For LaCl3 (P6_3/m), the aim is a minimum direct gap of 4.015 eV, within 0.004 eV. The question is what biaxial strain in the (0001) plane gets there, and WC calculations in FLEUR answer it. Structural relaxation was done beforehand, with PBEsol. The search is confined to -4.5, -3, -1.5 and 0 %, as these are the only settings at which runs can be made.

The first run, at -3 %, gives 4.048 eV.

This lies above the target. A second run at -1.5 % is needed to find the direction, and it gives 4.013 eV.

Close enough: the search is complete.